An elastic constant C44 of 37.34 GPa, to within 0.80 GPa, is sought among 10 crystals of space group P-43m. One candidate at a time is calculated with Stillinger-Weber in LAMMPS.

The table below lists the candidates together with their volume per atom, as obtained in earlier calculations.

```
candidate  volume per atom (Å³)
Zn3CdS4                    21.1
Zn4TeSe3                   24.3
CdHg3Te4                   33.8
Cd3HgSe4                   27.8
Hg4TeSe3                   29.5
Zn3CdTe4                   29.7
Hg4Te3Se                   32.2
Cd3HgTe4                   33.9
Zn4SeS3                    20.8
ZnCd3Se4                   26.4
```

In earlier results for crystals of space group P-43m, the volume per atom and the elastic constant C44 mostly change in opposite directions: a larger volume per atom is accompanied by a lower elastic constant C44. The choice of candidates follows this trend.

1. Starting with Hg4TeSe3, the result is 21.12 GPa.
2. As the value lies below the target, Zn4SeS3 is selected, having a smaller volume per atom of 20.8 Å³. It gives 36.80 GPa.

The crystal looked for is thus identified, its result matching the target of 37.34 GPa.